## Finding the pressure that gives Al2CdS4 (I-4) the wanted mean nearest-neighbour distance

We looked for the pressure at which the mean nearest-neighbour distance of Al2CdS4 (I-4) comes to 2.2724 Å, give or take 0.0020 Å. All runs were done with PBEsol in Quantum ESPRESSO 7.5. We only have calculations at 0, 2, 4 and 6 GPa, so those are the settings to choose from.

The search begins at 0 GPa, with a result of 2.2992 Å.
So far the result is too high. We know that pressure usually brings the atoms closer together, so the search moves to 4 GPa. That run gives 2.2730 Å.
This lands within the tolerance around the target of 2.2724 Å, so no further runs are needed.